Which of 9 crystals of space group Cm has a minimum direct gap of 0.575 eV, to within 0.040 eV? I answer it with LDA in GPAW, one candidate after another. I relaxed the crystal structures beforehand with PBE+D3(BJ), a different method from the one behind these values. Each candidate's mean atomic mass, already known beforehand, is in the table below.

```
candidate    mean atomic mass (u)
Sc2Sb2Te5Se                105.04
WMo3S8                      60.68
AlSb2AsP2                   67.90
Sn2SeS3                     68.76
CaMgBr2Cl2                  49.18
WMoS4                       68.01
Ga2InSe2S                   74.04
W4Se5S3                    102.20
In4Se3S                     91.03
```

The choice follows a trend from earlier results for crystals of space group Cm: a higher mean atomic mass mostly comes with a smaller minimum direct gap.

My first calculation is for CaMgBr2Cl2 and gives 4.164 eV. That is too high, so I take a crystal with a higher mean atomic mass next: Sc2Sb2Te5Se, whose mean atomic mass is 105.04 u. It gives 0.551 eV. It falls within the tolerance, so this crystal is the one, found after two runs.